## Finding the biaxial strain in the (001) plane that sets the strain normal to the plane of PtIrGe2 (Pmc2_1)

We seek the biaxial strain in the (001) plane that brings the strain normal to the plane of PtIrGe2 (Pmc2_1) to 0.712 %. The tolerance is 0.100 %. Calculations use PBEsol in GPAW. Calculations are available only at -1.6, -0.8, +0.8 and +1.6 %.

Run one uses +0.8 % and gives -0.593 %. The value so far is too low. Since a crystal that is stretched in a plane usually gets thinner across it, the next run uses -0.8 %. It gives 0.651 %. The result lies within the tolerance. The search ends after two runs.